Screening of crystals of space group Cmmm by net spin moment per atom

To find which of 9 crystals of space group Cmmm has a net spin moment per atom of 1.23 μB within 0.07 μB, calculations with r2SCAN in VASP 6.6.1 were carried out candidate by candidate. Prior to these calculations, the structures were relaxed with PBEsol.

The density of states near the Fermi level of each candidate, as known from earlier calculations, is listed in the following table.

| candidate | DOS within 0.2 eV of the Fermi level (states/eV per atom) |
|---|---|
| NbCrS4 | 0.344 |
| NbCrSe4 | 0.363 |
| NbCrO4 | 0.049 |
| Fe5Co3Ni2 | 0.868 |
| Fe7Ni | 0.724 |
| NbCrTe4 | 0.432 |
| Fe2Ni2PdPt3 | 0.597 |
| Ag3Ru | 0.539 |
| Fe4Co3Ni | 0.808 |

Earlier results for crystals of space group Cmmm show that those with a higher density of states near the Fermi level mostly have a larger net spin moment per atom. This relation was used to guide the choice of candidates.

A value of 0.36 μB was obtained for the first candidate, Ag3Ru. A crystal with a higher density of states near the Fermi level was needed after this low value, and Fe4Co3Ni, at 0.808 states/eV per atom, was calculated, giving 2.25 μB. By a linear estimate from the two latest results, the target corresponds to a density of states near the Fermi level of about 0.663 states/eV per atom. The closest remaining candidate, Fe7Ni at 0.724 states/eV per atom, yielded 2.34 μB. The result for Fe7Ni moved away from the target, contrary to the rule of thumb, so the density of states near the Fermi level does not alone determine the outcome. The search was continued. A crystal with a lower density of states near the Fermi level was needed after this high value, and Fe2Ni2PdPt3, at 0.597 states/eV per atom, was calculated, giving 1.26 μB. The search was accordingly concluded, this crystal being the one that was looked for.